Lattice parameter c of ZnPbTe2 (R-3m) as a function of pressure

This entry tracks a search over pressure for ZnPbTe2 (R-3m). The target is a lattice parameter c of 21.3720 Å within 0.0200 Å, and each run uses PET-OMat-S in UPET. Available settings for the runs: 0, 1, 2, 3 and 4 GPa, and no others.

At 4 GPa, the first calculation returns 21.0457 Å.

With the value too low and the fact that pressure usually shortens the lattice parameters, 2 GPa is the next setting to run. It yields 21.2588 Å.

A straight line through the last two runs reaches the target near 0.9 GPa. The nearest available setting is 1 GPa, which gives 21.3845 Å.

Close enough to 21.3720 Å. Done after three runs.